Here we search 14 films that contain ruthenium for a surface energy of 2.071 J/m² within 0.070 J/m². We run MACE-MPA-0 calculations in MACE 0.3.16, one candidate after the other.

The table below lists the mean nearest-neighbour distance of each candidate, taken from earlier calculations.

```
candidate       crystal structure    film  mean nearest-neighbour distance (Å)
NiRu3(110)                 Cmc2_1   9.0 Å                                 2.55
LuRuB4(010)                  Pbam  17.1 Å                                 1.95
SrRuO3(001)                  Pnma   8.4 Å                                 2.07
Ta4NiRu(100)                 I422  12.5 Å                                 2.59
ZrRuN2(11-20)                R-3m   4.9 Å                                 2.11
Ir6Ru(100)                   C2/m   8.5 Å                                 2.62
NiPtRu2(110)                 P4mm   9.5 Å                                 2.56
TiRuO4(010)                  Cmmm   6.6 Å                                 1.90
NiCuRu(110)                  I4mm   7.3 Å                                 2.49
V2CoRuSi2(100)             Pmn2_1   3.7 Å                                 2.34
IrRuO4(100)               P-42_1m   8.9 Å                                 1.95
NiRuMo(001)                  C2/m  18.0 Å                                 2.56
CoIrRu(100)                  Imm2   5.4 Å                                 2.52
Ta2RuW(110)                P4/mmm   9.0 Å                                 2.71
```

Among films that contain ruthenium, a larger mean nearest-neighbour distance has mostly gone with a higher surface energy in earlier results. This tells us where to look first.

We start with IrRuO4(100). Its surface energy is 1.607 J/m². Too low. We therefore choose ZrRuN2(11-20), with a larger mean nearest-neighbour distance of 2.11 Å, and obtain 1.612 J/m². That is too low, so we turn to a crystal with a larger mean nearest-neighbour distance: V2CoRuSi2(100), with 2.34 Å. It gives 2.134 J/m². That is within the tolerance, so this crystal is the one we wanted.